## Search among crystals that contain iron for a given transverse speed of sound

Using SevenNet-0 in SevenNet 0.13.0, candidates from 10 crystals that contain iron are calculated in turn to find a transverse speed of sound of 3.166 km/s, within 0.060 km/s. From earlier calculations, mean nearest-neighbour distance for each candidate is as follows.

| candidate | structure | mean nearest-neighbour distance (Å) |
|---|---|---|
| InFeO3 | R-3 | 2.04 |
| Fe6SiGeB | P-6 | 2.24 |
| GdY2Fe9 | R3m | 2.58 |
| FeCoPd4 | Cm | 2.59 |
| Mn3FeIr12 | Im-3m | 2.68 |
| Fe4B3 | C2/c | 1.98 |
| MnFeCo2Pt4 | Pmm2 | 2.59 |
| Nb2Fe3Mo | R-3m | 2.59 |
| Fe8CoNi3 | P-3m1 | 2.39 |
| Fe3NiB4 | Pm | 1.94 |

Among crystals that contain iron, a larger mean nearest-neighbour distance has mostly gone with a lower transverse speed of sound in earlier results, so that guides which candidate to try.

Nb2Fe3Mo is calculated first and gives 2.582 km/s. To raise the result, the next crystal has a smaller mean nearest-neighbour distance: Fe8CoNi3, at 2.39 Å. Its calculation gives 2.730 km/s. That is below the target, so the next candidate should have a smaller mean nearest-neighbour distance: Fe6SiGeB, whose mean nearest-neighbour distance is 2.24 Å. It gives 2.849 km/s. Since the value is too low, InFeO3 is tried next for its smaller mean nearest-neighbour distance of 2.04 Å. It gives 3.160 km/s. InFeO3 meets the target with 3.160 km/s, after four runs.